The task is to find the pressure at which ZrOs2 (P6_3/mmc) has a lattice parameter c of 8.568 Å, to within 0.003 Å. The calculations use PBE in VASP 6.6.1. Only the settings 0, 1.5, 3 and 4.5 GPa are available for runs.

The search begins at 0 GPa, with a result of 8.603 Å. The value so far is too high. Since pressure usually shortens the lattice parameters, the next run uses 1.5 GPa. It gives 8.585 Å. The linear estimate from the last two runs is about 2.9 GPa. We use the closest setting, 3 GPa, and get 8.568 Å. The value is close enough to the target, so the search ends after three runs.